# Finding the pressure that gives CrN (I4/mmm) the wanted lattice parameter c

Using PBE in Quantum ESPRESSO, I search for the pressure at which the lattice parameter c of CrN (I4/mmm) equals 4.1082 Å, within 0.0030 Å. For this question, I am limited to 0, 2.5, 5 and 10 GPa.

My first run is at 0 GPa. The result is 4.1204 Å. My result is too high at this point. Since pressure usually shortens the lattice parameters, the next setting should be 2.5 GPa. It gives 4.1066 Å. I have reached the target of 4.1082 Å: 2.5 GPa gives 4.1066 Å, and the search needed two runs.